**Al3Ni (Pmmm): the biaxial strain in the (001) plane required for a prescribed minimum optical phonon frequency**

We sought the biaxial strain in the (001) plane at which the minimum optical phonon frequency of Al3Ni (Pmmm) reaches 145.26 cm⁻¹, within 1.00 cm⁻¹, using EAM calculations in LAMMPS. Runs can be carried out only at -1.6, -0.8, 0, +0.8 and +1.6 %, with no intermediate settings.

The first run, at +0.8 %, gives 148.83 cm⁻¹.
This is too high, and since a single run does not show which direction to take, a second run was made at +1.6 %, giving 141.37 cm⁻¹.
Between the neighbouring settings +0.8 % and +1.6 %, the result passes through the target of 145.26 cm⁻¹, yet neither of them lies within the tolerance. The setting +0.8 % comes closest, giving 148.83 cm⁻¹, and a straight line between the two results reaches the target at about +1.18 %.